Screening crystals of space group P-6m2 by maximum zone-centre phonon frequency without LO shift

Which of 8 crystals of space group P-6m2 has a maximum zone-centre phonon frequency without LO shift of 227.1 cm⁻¹, within 20.0 cm⁻¹? We calculate the maximum zone-centre phonon frequency without LO shift for one candidate at a time with PET-OMat-S in UPET 0.3.1.

Earlier calculations provide the volume per atom of every candidate. We collect them in the following table.

| candidate | volume per atom (Å³) |
|---|---|
| Co3Pt2Re3 | 13.639 |
| HfTiAl3C4 | 11.378 |
| ZrCo6Si2Pb4 | 15.874 |
| MgGeN2 | 11.387 |
| Rb4CuPBr3 | 42.123 |
| Zr6GaSn | 21.624 |
| TiMoC2 | 12.011 |
| Cu2PdSn | 17.223 |

For crystals of space group P-6m2, earlier results suggest that the maximum zone-centre phonon frequency without LO shift is mostly lower where the volume per atom is larger. We let this guide the search.

Our first choice is ZrCo6Si2Pb4. Its maximum zone-centre phonon frequency without LO shift is 289.2 cm⁻¹.

Too high, so we move to a larger volume per atom and try Cu2PdSn (17.223 Å³). Its result is 260.7 cm⁻¹.

That is too high, so next comes a crystal with a larger volume per atom: Zr6GaSn, whose volume per atom is 21.624 Å³. It gives 208.8 cm⁻¹.

This is the crystal we were looking for, and the search ends here.